It was to be determined which of 11 crystals that contain mercury has a volume per atom of 19.618 Å³ within 0.600 Å³. Candidates were calculated one after the other using the chgnet package at the CHGNet 0.3.0 level.

The following table lists the candidates together with their known mean atomic mass.

<table>
<tr><th>candidate</th><th>structure</th><th>mean atomic mass (u)</th></tr>
<tr><td>RbHgF3</td><td>cubic perovskite</td><td>68.6</td></tr>
<tr><td>Cr2HgS4</td><td>spinel</td><td>61.8</td></tr>
<tr><td>HgSe</td><td>wurtzite</td><td>139.8</td></tr>
<tr><td>Zn2Cd3Hg2Te7</td><td>R3m</td><td>125.9</td></tr>
<tr><td>CuAgHgGeSe4</td><td>Ama2</td><td>95.1</td></tr>
<tr><td>PrHg2</td><td>P6/mmm</td><td>180.7</td></tr>
<tr><td>HgZnTe2</td><td>R-3m</td><td>130.3</td></tr>
<tr><td>Hg2SeS</td><td>P-4m2</td><td>128.1</td></tr>
<tr><td>ZnHg2Te3</td><td>Imm2</td><td>141.6</td></tr>
<tr><td>ZnCdHgTe3</td><td>Imm2</td><td>126.9</td></tr>
<tr><td>SrAg2Hg</td><td>Cmcm</td><td>126.0</td></tr>
</table>

Among crystals that contain mercury, a higher mean atomic mass has mostly been found together with a larger volume per atom in earlier results. The choice of the next candidate is guided by this.

The search was started with HgZnTe2. Its volume per atom was found to be 26.843 Å³. Since the last result was too high, a candidate with a lower mean atomic mass was taken. For CuAgHgGeSe4 (95.1 u), 25.837 Å³ was obtained. The value exceeds the target. Accordingly, Cr2HgS4, whose mean atomic mass is lower at 61.8 u, was calculated next and yielded 19.717 Å³. This crystal meets the tolerance and is recorded as the result of the search, which required three runs.